The aim is to find, among 10 crystals with the Heusler structure that contain copper, one with an elastic constant C12 of 56.73 GPa, within 4.00 GPa. Candidates are calculated one by one with PBEsol in the unnamed plane-wave code. For each candidate, the mean nearest-neighbour distance from earlier calculations is as follows:

| candidate | mean nearest-neighbour distance (Å) |
|---|---|
| TiTaCu2 | 2.647 |
| MgScCu2 | 2.731 |
| Al2CuIr | 2.583 |
| LuYCu2 | 2.928 |
| AlCu2Ru | 2.535 |
| Al2NiCu | 2.514 |
| Al2CuRh | 2.572 |
| YInCu2 | 2.831 |
| AlNiCu2 | 2.471 |
| In2CoCu | 2.710 |

The choice draws on earlier results for crystals with the Heusler structure that contain copper: there, a larger mean nearest-neighbour distance usually comes with a lower elastic constant C12.

The search starts with AlNiCu2, which gives 169.65 GPa. This is too high, so the next candidate has a larger mean nearest-neighbour distance: YInCu2, at 2.831 Å. It gives 75.51 GPa. Drawing a straight line through the two latest points gives a mean nearest-neighbour distance near 2.903 Å, so LuYCu2 (2.928 Å) is next. It gives 57.89 GPa. The search ends here. This crystal meets the target of 56.73 GPa.